**Cs3Sb (Fm-3m): finding the biaxial strain in the (110) plane that gives the wanted minimum optical phonon frequency**

Target: a minimum optical phonon frequency of 28.44 cm⁻¹ for Cs3Sb (Fm-3m), within 0.50 cm⁻¹. To get there, the biaxial strain in the (110) plane is changed and each run is calculated in VASP 6.6.1 with PBE. The available settings are 0, +0.8, +1.6 and +2.4 %, and no others can be run.

At 0 % the result is 33.77 cm⁻¹. First run used the outermost setting, and the value was too high. That leaves settings on one side only. Next: +0.8 %, which gives 31.08 cm⁻¹. Straight-line estimate: +1.59 %. The run at +1.6 %, nearest to it, yields 28.12 cm⁻¹. That is within the tolerance of the target, so the search stops here.